At which strain along [110] under uniaxial stress would the volume per atom of BaO2 (I4/mmm) come to 16.747 Å³, within 0.020 Å³? This was determined by PBEsol calculations in VASP 6.6.1. The workflow allowed runs at -1.5, 0, +1.5 and +3 % and at no other settings.

Starting at 0 %, the calculated value was 16.455 Å³. The current value was too low, and stretching a crystal usually gives it more volume. Accordingly, +1.5 % was chosen as the next setting. Its run gave 16.597 Å³. A straight line through the last two runs reached the target at about +3.1 %. The nearest setting available was +3 %, which gave 16.743 Å³. This was within the tolerance of the target, and the search ended after three runs.

The table below lists every run described above, in the order in which it was carried out.

| strain (%) | volume per atom (Å³) |
|---|---|
| 0 | 16.455 |
| 1.5 | 16.597 |
| 3 | 16.743 |